Setting the mean nearest-neighbour distance of HfTiO4 (Pc) by strain along [010] under uniaxial stress

Target: a mean nearest-neighbour distance of 1.9368 Å ± 0.0007 Å for HfTiO4 (Pc). Setting varied: strain along [010] under uniaxial stress. Method: PBE in VASP. Runs are available only at 0, +1.2, +2.4 and +3.6 %.

The first run, at 0 %, gives 1.9237 Å. Because stretching a crystal usually moves its atoms apart, a value that is too low calls for a move toward +1.2 %. That run gives 1.9261 Å. The change was in the right direction but too small. Going further, to +2.4 %, gives 1.9296 Å. Moving on in the same direction to +3.6 % gives 1.9369 Å. The value falls inside the tolerance, and the search ends here.